Which of 9 sheets that contain tin has an electron affinity of 2.433 eV, to within 0.100 eV? The electron affinity is obtained candidate by candidate from r2SCAN calculations in GPAW. All structures had been relaxed with PBEsol prior to the calculations reported here.

The table below lists the band gap of each candidate, taken from earlier calculations.

\begin{tabular}{lr}
\hline
candidate & band gap (eV) \\
\hline
ZrHfSnS6 & 1.411 \\
SnO & 3.419 \\
GeSn3O4 & 3.183 \\
ZnSnCl6 & 3.635 \\
SnSe & 0.999 \\
Na2SnH6S6 & 3.174 \\
Hf2PtSnS8 & 1.246 \\
Hf2Sn2Se5S3 & 1.163 \\
SnS & 1.636 \\
\hline
\end{tabular}

Earlier calculations on sheets that contain tin indicate that band gap and electron affinity mostly move in opposite directions: a larger band gap usually accompanies a smaller electron affinity. The candidates are chosen accordingly.

1. The search begins with SnSe, whose electron affinity comes out as 3.268 eV.
2. This is too high, so a crystal with a larger band gap is taken next: SnS, whose band gap is 1.636 eV. It gives 2.977 eV.
3. As the result exceeds the target, the next candidate has a larger band gap. This is Na2SnH6S6, at 3.174 eV, which gives 2.743 eV.
4. Since the result is too high, SnO is chosen next for its larger band gap (3.419 eV). Its calculation yields 2.368 eV.

This crystal thus meets the target of 2.433 eV within the tolerance and ends the search after four runs.